What we want is the biaxial strain in the (010) plane at which Zn2CdHgS4 (Cm) has a volume per atom of 22.94 Å³, give or take 0.04 Å³. To find it, we run PBE calculations in VASP 6.6.1. Our options for the calculation are -3.6, -2.4, -1.2 and 0 %. Any answer has to be one of these.

Starting with -2.4 %, the result is 22.70 Å³. We are too low at this point. The physics helps here: stretching a crystal usually gives it more volume. So we move to 0 %, and that gives 23.23 Å³. If the change were linear, the target would be at about -1.3 %. Nearest to that is -1.2 %, and the run there gives 22.96 Å³. Close enough to 22.94 Å³, and the search ends after three runs.